For SiO2 (rutile), the lattice parameter a is to be brought to 4.185 Å, within 0.004 Å, by varying the pressure. Calculations with PBE in Quantum ESPRESSO supply the values. Calculations are available only at 0, 3, 6, 9 and 12 GPa.

The first run, at 0 GPa, gives 4.238 Å. So far the result is too high. It is known that pressure usually shortens the lattice parameters. The search therefore moves to 3 GPa, which gives 4.218 Å. The last two runs, joined by a straight line, meet the target near 7.9 GPa. Of the available settings, 9 GPa is closest. It gives 4.183 Å. The search ends here, after three runs. The result is within the tolerance.

The table gives every run in order of execution.

| pressure (GPa) | a (Å) |
|---|---|
| 0 | 4.238 |
| 3 | 4.218 |
| 9 | 4.183 |